We search 11 crystals of three elements for an effective hole mass of 1.359 mₑ. The tolerance is 0.040 mₑ. Candidates are calculated one at a time with r2SCAN+SOC in the unnamed code. The geometries come from an earlier relaxation with r2SCAN. Earlier calculations give the band gap of each candidate. The table lists these values.

```
candidate          band gap (eV)
Y2AlN3 (C2/m)                1.0
HfTiS4 (P-4m2)               0.5
Sr3Ti2O7 (I4/mmm)            2.3
AlGa2N3 (C2/m)               1.5
Sr3Sn2O7 (I4/mmm)            3.0
MgNb2S4 (Pnnm)               0.6
Sr3Hf2O7 (I4/mmm)            4.3
Si7SnC8 (P3m1)               1.2
AlIn2N3 (C2/m)               1.2
LaHS (P4/nmm)                0.4
Si7Ge2Sn (Cm)                0.4
```

The trend holds within crystals of three elements. Earlier results link a larger band gap to a larger effective hole mass in most cases. So the band gap guides the choice.

The first candidate is Si7Ge2Sn. Its effective hole mass comes out as 0.192 mₑ.

Below the target, so we move to a larger band gap. Sr3Sn2O7 (3.0 eV) yields 1.346 mₑ.

That crystal meets the target of 1.359 mₑ. The search ends after two runs.